**Looking through crystals that contain strontium for a given formation energy**

Among 15 crystals that contain strontium, I searched for one with a formation energy of −0.4734 eV/atom, within 0.1000 eV/atom. The calculations used WC in SIESTA 5.4.2, one candidate per run.

Here is the volume per atom of each candidate, taken from earlier calculations.

| candidate | structure | volume per atom (Å³) |
|---|---|---|
| SrCaPI | P4/mmm | 30.19 |
| SrZnO2 | Cmcm | 13.66 |
| SrHfO2F2 | R3m | 13.07 |
| SrAu2SnO4 | P-3m1 | 17.29 |
| SrCaPBr | P4/mmm | 27.73 |
| BaSr2Ti3O9 | Cmmm | 12.06 |
| SrZrO3 | R-3c | 13.83 |
| Sr2SO | Pmma | 21.51 |
| BaSrHf2O6 | Fm-3m | 14.08 |
| Sr2HfSnO6 | P4/mmm | 13.72 |
| SrSi2 | CdI2 type | 23.09 |
| BaSr2Hf3O9 | Cmmm | 13.96 |
| SrCuSb | P6_3/mmc | 25.36 |
| BaSrTi2O6 | P4/mmm | 12.19 |
| SrCa2PbO | P4/mmm | 23.84 |

For crystals that contain strontium, earlier results link the two properties. Those with a larger volume per atom mostly have a higher formation energy. I picked candidates on that basis.

The first candidate is SrZnO2. Its formation energy comes out as −2.2922 eV/atom. The value is too low. Next came SrSi2, with a larger volume per atom of 23.09 Å³. That gives −0.4787 eV/atom. This is the one. The search among the crystals stops here.